Here 13 crystals that contain sulfur are checked one at a time for a minimum direct gap of 1.88 eV, to within 0.10 eV, using PW91 in PySCF. All structures had been relaxed with PBEsol before these calculations. Already known for all candidates is the mean atomic mass, listed below.

```json
[
  {"candidate": "InBiS3 (R3c)", "mean atomic mass (u)": 84.0},
  {"candidate": "Zn3CdS4 (P3m1)", "mean atomic mass (u)": 54.6},
  {"candidate": "AlAgS2 (I-42d)", "mean atomic mass (u)": 49.7},
  {"candidate": "CdSiCS (P3m1)", "mean atomic mass (u)": 46.1},
  {"candidate": "GaBiS3 (R3c)", "mean atomic mass (u)": 75.0},
  {"candidate": "PbS (rock salt)", "mean atomic mass (u)": 119.6},
  {"candidate": "CdS (zinc blende)", "mean atomic mass (u)": 72.2},
  {"candidate": "Pb6SeS5 (C2/m)", "mean atomic mass (u)": 123.5},
  {"candidate": "Al2S3 (Cc)", "mean atomic mass (u)": 30.0},
  {"candidate": "ZrS2 (P4_2/nmc)", "mean atomic mass (u)": 51.8},
  {"candidate": "CaS (rock salt)", "mean atomic mass (u)": 36.1},
  {"candidate": "Na2S (antifluorite)", "mean atomic mass (u)": 26.0},
  {"candidate": "In2TeS (Pmn2_1)", "mean atomic mass (u)": 97.3}
]
```

The choice is guided by earlier results for crystals that contain sulfur. There, crystals with a higher mean atomic mass mostly had a smaller minimum direct gap.

1. First up is ZrS2, with a minimum direct gap of 0.86 eV.
2. The result is too low. We move to Na2S, whose mean atomic mass is lower at 26.0 u, and get 2.49 eV.
3. By a linear estimate, the target needs a mean atomic mass of about 35.7 u. Among the remaining crystals, CaS is closest at 36.1 u. Its result is 3.19 eV.
4. This time the mean atomic mass misled, and the result for CaS moved away from the target. The search goes on. Since the result is too high, we turn to AlAgS2, which has a higher mean atomic mass (49.7 u). It gives 1.93 eV.

This is the crystal we were looking for, so the search stops here.